# Candidates from films with (100) faces that contain indium with a prescribed work function

We sought, among 9 films with (100) faces that contain indium, a crystal with a work function of 3.96 eV, within 0.06 eV. The work function was calculated for one candidate at a time with PBEsol in GPAW 26.7.0. The table below gives the mean nearest-neighbour distance of each candidate, taken from earlier calculations.

```
candidate,crystal structure,film,mean nearest-neighbour distance (Å)
Ga3In2As5(100),C2,4.6 Å,2.582
LaLuInPd2(100),–,"8 Å, La at the surface",2.817
InBi(100),P4/nmm,12.2 Å,3.099
Lu2InPd2(100),P4/mbm,11.4 Å,2.795
TaInPd6(100),–,"8 Å, Ta at the surface",2.652
Ba5Mg3In2Ge5(100),–,"12 Å, In at the surface",2.998
In5Bi3P2(100),–,"12 Å, P at the surface",2.800
InCu2Au2Sn(100),I4mm,6.0 Å,2.651
In2WMoAs2(100),C2/m,9.3 Å,2.660
```

For films with (100) faces that contain indium, earlier calculations indicate that the work function is mostly smaller where the mean nearest-neighbour distance is larger. This relation informed the order in which candidates were examined.

The first candidate is Ba5Mg3In2Ge5(100), for which the work function comes out at 3.27 eV. As the result falls short of the target, we turned to Lu2InPd2(100), whose mean nearest-neighbour distance is smaller (2.795 Å). The calculated value is 3.42 eV. The value lies below the target. The next candidate, InCu2Au2Sn(100), has a smaller mean nearest-neighbour distance of 2.651 Å and yields 4.61 eV. Since the result is too high, a candidate with a larger mean nearest-neighbour distance was selected, namely In2WMoAs2(100) (2.660 Å), which gives 4.15 eV. Although the rule guiding the search, combined with the results of four runs, indicates that the desired crystal should have a mean nearest-neighbour distance of between 2.660 Å and 2.795 Å, none of the candidates still to be tried lies in that range, and the search therefore ends here. The value closest to the target of 3.96 eV was 4.15 eV, for In2WMoAs2(100).